The task is to find the biaxial strain in the (0001) plane at which the strain normal to the plane of Bi2TeSeS (R3m) reaches 0.50 %, within 0.10 %. Calculations with PBE+D3(BJ) in CP2K answer this. Calculations are available only at -1, -0.5, +0.5 and +1 %.

The starting point is +1 %. There the value is −1.12 %.
A result that is too low calls for a change of setting. The change is chosen because a crystal that is stretched in a plane usually gets thinner across it. −0.5 % is taken next. It yields 0.56 %.
The target of 0.50 % is reached within the tolerance. The search ends after two runs.
An exact value of 0.50 % corresponds to about −0.446 %, by interpolation between the runs.